The aim here is to find, among 8 crystals of two elements, one with a refractive index of 2.08 to within 0.07. Each candidate gets its own LDA calculation in Quantum ESPRESSO, one after the other. Before these calculations, we relaxed all structures with PBE+D3(BJ).

We already have the band gap for all candidates from earlier work, as follows.

```
candidate	structure	band gap (eV)
CdCl2	R-3m	3.1
ZnCl2	R-3m	3.9
AlCl3	C2/m	4.9
WSe2	P6_3/mmc	0.8
MoS2	P6_3/mmc	0.7
MoSe2	P6_3/mmc	0.7
CdI2	R-3m	1.8
CdBr2	R-3m	2.4
```

For crystals of two elements, past results suggest that a lower refractive index usually comes with a larger band gap. We pick candidates with that in mind.

1. The search opens with MoSe2. Its refractive index is 3.81.
2. That is too high, so we moved to a crystal with a larger band gap: ZnCl2, at 3.9 eV. It gives 1.92.
3. A linear estimate from the last two results points to a band gap near 3.6 eV. The nearest remaining candidate is CdCl2 (3.1 eV), which gives 1.90.
4. The rule of thumb did not hold for CdCl2, whose result is further from the target. Other factors besides the band gap play a part, so we keep going. To bring the value up to the target, we chose a crystal with a smaller band gap, namely CdBr2 at 2.4 eV. The result is 2.09.

With that, we have found the crystal we wanted, and no further candidates need checking.